# Setting the minimum direct gap of Ge2N2O (Cmc2_1): a search over biaxial strain in the (001) plane

Calculations with PBE in CP2K determine the biaxial strain in the (001) plane at which Ge2N2O (Cmc2_1) has a minimum direct gap of 2.298 eV, to within 0.030 eV. Runs are available only at 0, +1, +2 and +3 %.

The first run, at 0 %, gives 2.694 eV. Run one sat at the edge of the available settings and came out too high. With one side left to search, +2 % is next. Result: 2.317 eV. This is within tolerance. The search ends.